The aim is the share of Te replaced by S at which MgTe (wurtzite) has a density of 3.7 g/cm³ (tolerance 0.1 g/cm³). Runs were done with HSE06 in the unnamed plane-wave code. There are no runs outside 0, 25, 50, 75 and 100 %, so intermediate settings cannot be checked.

A first run at 100 % yields 2.1 g/cm³.

Result of the first run is too low, and it was taken at the outermost setting. The search therefore continues on the only side left, with 75 %, giving 2.7 g/cm³.

A straight line through the last two runs hits the target at about 33 %. The nearest available setting is 25 %, which gives 3.5 g/cm³.

Continuing in the same direction to 0 % gives 3.7 g/cm³.

The target was 3.7 g/cm³, and this result is within the tolerance, which ends the search.